We want to know at which biaxial strain in the (001) plane the elastic constant C11 of ScInN2 (P-4m2) comes to 227.32 GPa, allowing a deviation of 1.00 GPa. Calculations with PBEsol in Quantum ESPRESSO give the answer. Calculations are available at -2, -1, 0, +1 and +2 % and at no other settings.

At 0 %, the first run gives a value of 232.56 GPa. That is too high. To find out which way to move, a second run at +1 % is needed. It gives 227.45 GPa. This meets the tolerance, and the search finishes.